At what strain along [001] under uniaxial stress does Li3VO4 (Pnma) reach a volume per atom of 10.779 Å³, within 0.020 Å³? I worked it out with PBEsol calculations in VASP. My runs are limited to -3, -1.5, 0, +1.5 and +3 %, with nothing in between.

My first run was at +3 %, which gives 10.929 Å³. At this point the value is too high. Since stretching a crystal usually gives it more volume, I moved to +1.5 %, which gave 10.850 Å³.

A linear estimate from the last two runs gives roughly +0.2 %, so the next run was at 0 %, the closest I can do, with 10.770 Å³. Since this is within the tolerance, I ended the search here.